**Matching the maximum zone-centre phonon frequency without LO shift of ScF3 (ReO3 type) to a target value through the strain along [110] under uniaxial stress**

For ScF3 (ReO3 type), the strain along [110] under uniaxial stress giving a maximum zone-centre phonon frequency without LO shift of 463.6 cm⁻¹ (within 1.0 cm⁻¹) is determined by a series of PBEsol runs in VASP. No settings other than -3, -2, -1 and 0 % were considered in the runs.

The first calculation, at 0 %, results in 455.9 cm⁻¹. The first run was made at the extreme setting and gave a value that is too low, so only settings on one side remain. The next run, at -2 %, gives 470.6 cm⁻¹. From the last two runs, a straight line suggests about -1.0 %. The closest setting available is -1 %, which yields 463.3 cm⁻¹. This result lies within the tolerance, so no further runs are made.

All runs described above are listed below in the order in which they were made.

| strain (%) | max. phonon at Γ, no LO shift (cm⁻¹) |
|---|---|
| 0 | 455.9 |
| -2 | 470.6 |
| -1 | 463.3 |